For Co2NiPt (Cmmm), the aim is to locate the strain along [001] under uniaxial stress at which the density equals 13.16 g/cm³ within 0.01 g/cm³. The runs below were done with PBEsol in VASP. Calculations for this entry are available only at -2.25, -1.5, -0.75 and 0 %.

The search begins at 0 %, where the result is 13.11 g/cm³.

Given that stretching a crystal usually lowers its density, a result that is too low calls for a move toward -0.75 %. The run there gives 13.16 g/cm³.

With this the result falls inside the tolerance, so no further runs are needed.